Determination of the biaxial strain in the (10-10) plane at which AlGaAg2O4 (P-6m2) attains a prescribed density

At which biaxial strain in the (10-10) plane does the density of AlGaAg2O4 (P-6m2) come to 6.481 g/cm³, within 0.010 g/cm³? Calculations with PBE, carried out in VASP, are used to answer this. Only the settings -1.6, -0.8, 0, +0.8 and +1.6 % are available for the runs.

The first run, at −1.6 %, gives 6.695 g/cm³.

The result so far is too high, and since stretching a crystal usually lowers its density, the setting −0.8 % is the appropriate next step. It gives 6.621 g/cm³.

Drawing a straight line through the last two points puts the target near +0.71 %. The next run is therefore made at +0.8 %, the nearest available setting, and gives 6.475 g/cm³.

The result agrees with the target of 6.481 g/cm³ within the tolerance, so the search is complete after three runs.